# Searching among crystals of two elements for a given band gap

Which of 10 crystals of two elements has a band gap of 7.5 eV, within 0.3 eV? The band gap is calculated with HSEsol in VASP, one candidate at a time. Geometries come from an earlier relaxation with PBE. The mean atomic mass of each candidate, known beforehand, is listed below.

<table>
<tr><th>candidate</th><th>structure</th><th>mean atomic mass (u)</th></tr>
<tr><td>TiO2</td><td>P3_121</td><td>26.6</td></tr>
<tr><td>Cu2O</td><td>Pn-3m</td><td>47.7</td></tr>
<tr><td>SiO2</td><td>I-4</td><td>20.0</td></tr>
<tr><td>Ta2S5</td><td>Pmm2</td><td>74.6</td></tr>
<tr><td>Si5Ge3</td><td>Pm</td><td>44.8</td></tr>
<tr><td>Al2O3</td><td>R-3c</td><td>20.4</td></tr>
<tr><td>GaN</td><td>rock salt</td><td>41.9</td></tr>
<tr><td>SiGe3</td><td>R3m</td><td>61.5</td></tr>
<tr><td>PtTe</td><td>NiAs type</td><td>161.3</td></tr>
<tr><td>WSe3</td><td>P6/mmm</td><td>105.2</td></tr>
</table>

Earlier results for crystals of two elements show that those with a higher mean atomic mass mostly have a smaller band gap. This guides the choice of candidates.

Starting with Cu2O, the band gap comes out at 1.9 eV.

Since that is too low, SiO2, with a lower mean atomic mass of 20.0 u, is next. Result: 7.5 eV.

The target is met by SiO2, at 7.5 eV, found after two runs.